The question is which of 15 crystals that contain tin has a mean nearest-neighbour distance of 2.6503 Å. A tolerance of 0.0500 Å is allowed. Each candidate is calculated one at a time with MACE-MPA-0 in MACE 0.3.16.

For every candidate, the mean atomic mass is already known. It is listed below.

```
candidate,structure,mean atomic mass (u)
BaSrHfSnO6,F-43m,62
Si3Ge4Sn,Pm,62
CuPdSn8,C222,112
Ag2PdSn,F-43m,110
GeSn2C,Pm,81
Si4Ge3Sn5,P3m1,77
LaIn2Sn,P4/mmm,122
Cs2SnPbBr6,P4/mmm,107
CdSnTe3,R3m,123
CdSnH2O4,Pm,37
Hf2Si2GeSnN8,Pm,51
FeNiSn2,P6/mmm,88
AlAuSn2,P-3m1,115
Mg2SnPBr3,P4/mmm,63
Sr4Ti2NbSnO12,I4/mmm,42
```

We limit the rule to crystals that contain tin. For these, earlier results show that a higher mean atomic mass mostly means a larger mean nearest-neighbour distance. The next candidate is chosen accordingly.

First candidate: LaIn2Sn, with a mean nearest-neighbour distance of 3.3369 Å. Too high. The next candidate needs a lower mean atomic mass. We take GeSn2C, at 81 u. The result is 2.2753 Å. A linear estimate asks for a mean atomic mass of about 95 u. Of the remaining crystals, FeNiSn2 is nearest, with 88 u. This gives 2.6499 Å. This matches the target of 2.6503 Å. The crystal sought is found after three runs.